Finding the biaxial strain in the (0001) plane that gives Fe3Sn (P6_3/mmc) a chosen density

The aim is to find the biaxial strain in the (0001) plane at which Fe3Sn (P6_3/mmc) has a density of 8.582 g/cm³, within 0.008 g/cm³. The runs use PBE in VASP. The possible settings are -0.5, 0, +0.5 and +1 %. Values between them were not calculated.

At 0 %, the first result is 8.531 g/cm³. The result so far was too low. Since stretching a crystal usually lowers its density, the next run used −0.5 %. It gave 8.586 g/cm³. This is close enough to the target. The search took two runs in all.